Finding a crystal with a given electronic permittivity among crystals of space group R-3m

Here the question is which of 11 crystals of space group R-3m reaches an electronic permittivity of 9.05, give or take 0.20. The electronic permittivity is computed for one candidate at a time, with LDA in VASP. The table below gives the minimum direct gap for each candidate, taken from earlier calculations.

```
candidate  minimum direct gap (eV)
NaBiF4                         4.4
Cs2ICl                         3.8
NaLaO2                         4.4
AlAuO2                         1.8
SrCaTe2                        2.3
AgBiF4                         2.2
SrMgO2                         3.7
NaAlO2                         5.3
SrCaO2                         3.4
NaICl2                         2.2
Li2ICl                         3.1
```

We can use a trend from earlier results for crystals of space group R-3m: those with a larger minimum direct gap mostly show a lower electronic permittivity. The first candidate is NaICl2, and its electronic permittivity comes out as 4.09. This is too low, so we move to a crystal with a smaller minimum direct gap: AlAuO2, with 1.8 eV. It gives 8.93. This matches the target of 9.05 within the tolerance, so this crystal is the one we were looking for, found after two runs.